The question was at which pressure the density of CaCd2P2 (P-3m1) comes to 4.853 g/cm³, within 0.020 g/cm³. I answered it by calculations with MACE-MPA-0 in MACE. Runs are possible only at the following settings: 0, 1.5, 3 and 6 GPa.

A first run at 3 GPa gave a value of 4.952 g/cm³. It is known that pressure raises the density. As the value was too high, the next run used 0 GPa, and the result was 4.721 g/cm³. The last two runs, joined by a straight line, suggest about 1.7 GPa. At 1.5 GPa, the nearest setting available, the result was 4.841 g/cm³. With this result the target is met within the tolerance, after three runs.